Below, the strain along [001] under uniaxial stress is varied for CoNiRu2Si8 (Cm) until its mean nearest-neighbour distance lies within 0.0008 Å of 2.2891 Å. The calculations were done in VASP 6.6.1 with r2SCAN. Results can be looked up for the settings -3, -2, -1 and 0 %, but not for any intermediate setting.

At −2 %, the first run gives 2.2941 Å. We know that stretching a crystal usually moves its atoms apart. With the value too high, the next run uses −3 % and gives 2.2890 Å. That is close enough to the target of 2.2891 Å, and the search ends after two runs.